To find which of 10 crystals of three elements has a longitudinal speed of sound of 6.1 km/s within 0.1 km/s, candidates are calculated singly with PBEsol in the unnamed code. The following values of volume per atom come from earlier calculations on the candidates.

\begin{tabular}{lrr}
\hline
candidate & structure & volume per atom (Å³) \\
\hline
GaCuTe2 & R3m & 26.9 \\
ZrNb3N4 & Pmm2 & 10.7 \\
TiAlMo2 & P4/mmm & 15.4 \\
LaYAl6 & P-6m2 & 20.4 \\
TiWO4 & Imm2 & 16.0 \\
GaIn6Sb7 & R3m & 33.8 \\
InCu7O4 & C2/m & 13.9 \\
Al4Sb3As & P-43m & 27.5 \\
AlFe2Sn & Heusler & 13.0 \\
In5As2P3 & Imm2 & 26.5 \\
\hline
\end{tabular}

Earlier data on crystals of three elements show that the longitudinal speed of sound is mostly lower where the volume per atom is larger. This holds for crystals of three elements and directs the search.

1. The search starts with GaCuTe2, which gives 3.7 km/s.
2. Too low, so the search moves to a smaller volume per atom. InCu7O4, with 13.9 Å³, gives 4.0 km/s.
3. The result falls short of the target. ZrNb3N4, whose volume per atom is smaller at 10.7 Å³, follows and gives 8.4 km/s.
4. Linear estimation places the target at a volume per atom near 12.4 Å³. Among the candidates left, AlFe2Sn lies nearest, at 13.0 Å³, and its result is 6.2 km/s.

After four runs, AlFe2Sn gives 6.2 km/s, which meets the target of 6.1 km/s.